For ZrB2 (P6/mmm), we look for the pressure at which the mean nearest-neighbour distance equals 2.043 Å within 0.001 Å. Each run uses PET-OMAD-S in UPET. Our calculations admit no settings other than 0, 2.5, 5, 7.5 and 10 GPa.

We start the search at 0 GPa, which gives 2.057 Å. The value so far is too high. Since pressure usually brings the atoms closer together, the next run moves to 2.5 GPa, which gives 2.050 Å. Drawing a straight line through the last two results, we expect the target at about 5.0 GPa. The nearest setting we can use is 5 GPa, which yields 2.043 Å. The value falls within the tolerance, which concludes the search.